Among 14 crystals of space group R-3, the aim is to find one with a volume per atom of 11.79 Å³, within 0.30 Å³, calculating one candidate at a time with PBE+U in VASP 6.6.1.

Already known for all candidates, the mean atomic mass is collected in the table below.

| candidate | mean atomic mass (u) |
|---|---|
| SrV2P2O8 | 29 |
| Gd6CoPt7 | 169 |
| NdNi6AgO8 | 46 |
| Cr6ReO12 | 36 |
| BaCo2Bi2O8 | 62 |
| KV4Ni3O12 | 31 |
| KCr7O12 | 30 |
| Sr4VRe2O12 | 51 |
| SrMn2Bi2O8 | 57 |
| MnPtO3 | 60 |
| CoNiO3 | 33 |
| SrV7O12 | 32 |
| LiTi2Cr6O13 | 28 |
| BaMn2As2O8 | 40 |

As earlier results for crystals of space group R-3 show, those with a higher mean atomic mass tend to have a larger volume per atom, which serves as a guide in choosing candidates.

Starting with KCr7O12, the calculation gives 10.32 Å³.

Since the value is too low, a crystal with a higher mean atomic mass is chosen next. This is NdNi6AgO8, with 46 u, and it gives 11.84 Å³.

The tolerance is satisfied, which identifies this crystal as the one the search was looking for.